Calculations with PBE in GPAW are used to find at which biaxial strain in the (0001) plane the density of NaAgBrCl (R3m) comes to 4.150 g/cm³, within 0.005 g/cm³. Calculations can be done at 0, +1, +2 and +3 % only.

The search begins at 0 %, which gives 4.189 g/cm³. The value so far is too high. Since stretching a crystal usually lowers its density, the next setting is +1 %. It gives 4.153 g/cm³. This is within the tolerance, so the search ends.